**The share of Se replaced by S at which PbSe (rock salt) attains a given density**

At what share of Se replaced by S does the density of PbSe (rock salt) come to 7.744 g/cm³, within 0.030 g/cm³? This is settled by calculations with PBEsol in Quantum ESPRESSO 7.5. No settings other than 0, 25, 50, 75 and 100 % were accessible to the calculations.

The first run, at 0 %, gives 8.370 g/cm³. The value from the first run, made at an extreme setting, exceeds the target. With the search thus confined to one side, 25 % follows and gives 8.215 g/cm³. The direction was right but the step too small, so 75 % is tried next, giving 7.891 g/cm³. Drawn through the last two runs, a straight line meets the target at about 98 %. The next run is at 100 %, the nearest setting, and gives 7.727 g/cm³. The search thus ends after four runs, the target of 7.744 g/cm³ being met within the tolerance.